### Finding the strain along [001] under uniaxial stress that gives ScAlN2 (C2/m) a chosen mean nearest-neighbour distance

Here we look for the strain along [001] under uniaxial stress at which the mean nearest-neighbour distance of ScAlN2 (C2/m) equals 2.0887 Å, within 0.0007 Å, based on PET-OMat-S calculations in UPET 0.3.1. Runs are available only at the following settings: -3, -2, -1 and 0 %.

At 0 %, the starting point, the result is 2.1021 Å. So far the result is too high. It is known that stretching a crystal usually moves its atoms apart, which points the search toward -1 %. That run gives 2.1007 Å. Going the same way a bit further, the run at -2 % gives 2.0972 Å.

The direction was right, but the step was too small. At -3 %, further along, the result is 2.0883 Å. That is within the tolerance of the target, so the search ends after four runs in total. By interpolation between the runs, 2.0887 Å exactly corresponds to about -2.96 %.